Matching a desired minimum direct gap within a set of crystals that contain tantalum

The question here is which of 8 crystals that contain tantalum has a minimum direct gap of 4.191 eV, within 0.030 eV. The minimum direct gap is calculated one candidate at a time with r2SCAN+D3(BJ)-ATM in the unnamed code. Before these calculations, all structures were relaxed with r2SCAN.

Each candidate's mean atomic mass, which is known beforehand, is given below.

| candidate | structure | mean atomic mass (u) |
|---|---|---|
| Sc2TaNbO8 | I-4 | 40.98 |
| TaNbV2O10 | Pm | 38.27 |
| LuTaO4 | C2/c | 69.99 |
| YTaO4 | C2/c | 55.64 |
| Ba3Ta2O8 | R-3m | 69.38 |
| ScTaO4 | C2/c | 48.32 |
| Sr3Ta2O8 | R-3m | 57.90 |
| LaTaO4 | C2/c | 63.98 |

In earlier results for crystals that contain tantalum, crystals with a higher mean atomic mass were mostly found to have a larger minimum direct gap. This is taken into account when selecting the next candidate.

1. The search begins with ScTaO4. Its calculated minimum direct gap is 4.432 eV.
2. To bring the value down, we go to a lower mean atomic mass. The candidate Sc2TaNbO8, at 40.98 u, gives 4.192 eV.

It matches the target of 4.191 eV within the tolerance, and the search stops after two runs.